Here's a search for the biaxial strain in the (001) plane at which AlGa2As3 (Imm2) has a mean nearest-neighbour distance of 2.44 Å (tolerance 0.01 Å). All runs are GFN1-xTB, done in tblite 0.8.0. For reference, the setup only allows runs at 0, +1.5, +3 and +4.5 %.

At +1.5 %, the first calculation comes out at 2.46 Å. The value so far is too high. Since stretching a crystal usually moves its atoms apart, the next setting to try is 0 %, which gave 2.44 Å. This one is inside the tolerance, which ends the search.